Which of these 13 crystals that contain tungsten reaches a mean nearest-neighbour distance of 2.11 Å, to within 0.03 Å? Candidates were calculated one by one, SevenNet-0 in SevenNet.

Mean atomic mass is available for all candidates beforehand:

```
candidate          mean atomic mass (u)
WMo4As3P2 (Cm)                     85.4
WMoO6 (P4/mmm)                     47.0
LiEuHfWO6 (F-43m)                  61.7
Co3W (Cu3Au type)                  90.2
Ta4NbWCN5 (Pm)                     90.2
TaW3 (Cmmm)                       183.1
HfW3Mo2N6 (C2/m)                   83.8
Ca2WN2 (C2/m)                      58.4
Ti2W3 (I4/mmm)                    129.5
Li2TiWO6 (P4/mmm)                  34.2
W3Si4Ge2 (Fmm2)                    89.9
YbWSnO6 (P4mm)                     63.5
VWSi2Ge2 (P4/mmm)                  72.7
```

Earlier results for crystals that contain tungsten show that those with a higher mean atomic mass mostly have a larger mean nearest-neighbour distance. That guides the choice here.

The calculated mean nearest-neighbour distance of W3Si4Ge2, the first candidate, is 2.63 Å. Above target, so the next candidate has a lower mean atomic mass: Li2TiWO6 at 34.2 u. It gives 2.00 Å. Fitting a line through the last two results gives a mean atomic mass of roughly 43.9 u. Of the remaining crystals, WMoO6 comes closest with 47.0 u, and gives 1.93 Å. Contrary to the rule of thumb, WMoO6 lands further from the target, so more than mean atomic mass matters. Since the value is too low, a higher mean atomic mass is needed. VWSi2Ge2, with 72.7 u, gives 2.56 Å. A straight line through the last two results puts the target at a mean atomic mass of about 54.3 u. The closest remaining candidate is Ca2WN2 (58.4 u), which gives 2.12 Å. That is close enough to 2.11 Å to be within the tolerance, so this crystal is the one sought.